### Finding the biaxial strain in the (11-20) plane that gives GaAlN2 (R3m) a wanted mean nearest-neighbour distance

The task: find the biaxial strain in the (11-20) plane at which GaAlN2 (R3m) has a mean nearest-neighbour distance of 1.9330 Å, to within 0.0010 Å. Each run is a PBEsol calculation in the unnamed plane-wave code. Keep in mind that runs can be done at 0, +1, +2 and +3 % and nowhere in between.

At 0 %, the first result is 1.9051 Å. Because stretching a crystal usually moves its atoms apart, a value that is too low points to +1 %. That run gives 1.9146 Å. A straight line through the last two runs reaches the target at about +2.9 %. The nearest available setting is +3 %, which gives 1.9323 Å. The result is within the tolerance, so no more runs are needed. The search took three runs.

For reference, the table gives every run in the order in which it was done.

| strain (%) | mean nearest-neighbour distance (Å) |
|---|---|
| 0 | 1.9051 |
| 1 | 1.9146 |
| 3 | 1.9323 |